# Si7Ge8C (Cm): pressure needed for a given lattice parameter a

Si7Ge8C (Cm), lattice parameter a. Want 12.6697 Å, within 0.0100 Å. Will scan pressure. MACE-MPA-0 calculations in MACE. The available settings are 0, 2, 4 and 6 GPa. Nothing in between can be run.

First run at 0 GPa: 12.8559 Å. So far the value is too high. We know that pressure usually shortens the lattice parameters. That points to 4 GPa, which gives 12.6691 Å. That is within the tolerance. We stop here.